Searching among crystals of three elements for a target formation energy

We have 11 crystals of three elements and want one with a formation energy of -2.18 eV/atom, give or take 0.08 eV/atom. The formation energy is calculated with MACE-MPA-0, using MACE, for one crystal at a time.

The following table gives the mean nearest-neighbour distance for each candidate, as obtained in earlier calculations.

```
candidate          mean nearest-neighbour distance (Å)
LaNiSi2 (Cmcm)                                  2.5443
MgSnN2 (R3m)                                    2.0694
SnCO4 (I-4)                                     1.5049
TiGeO3 (P4mm)                                   1.9244
Nb2BO (R-3m)                                    2.2562
Hf2SiC (Pmc2_1)                                 2.3016
Pd4GeSn (P-6m2)                                 2.6589
SrPd2Sb2 (I4/mmm)                               2.8679
TaSbO5 (P2/m)                                   1.9523
Lu4Y2O9 (R3)                                    2.2240
Ga2AgAu (Heusler)                               2.8685
```

Earlier results for crystals of three elements suggest a trend: a larger mean nearest-neighbour distance usually comes with a higher formation energy. The choice of candidates follows this trend. We start with Nb2BO. Its formation energy is -1.16 eV/atom. Since we are above the target, we move to a smaller mean nearest-neighbour distance. The candidate is TiGeO3 (1.9244 Å), and it gives -2.31 eV/atom. Fitting a straight line through the last two points, we aim for a mean nearest-neighbour distance of about 1.9619 Å. That leads us to TaSbO5 (1.9523 Å), which gives -2.20 eV/atom. This result agrees with -2.18 eV/atom within the tolerance, and the search ends with this crystal after three runs.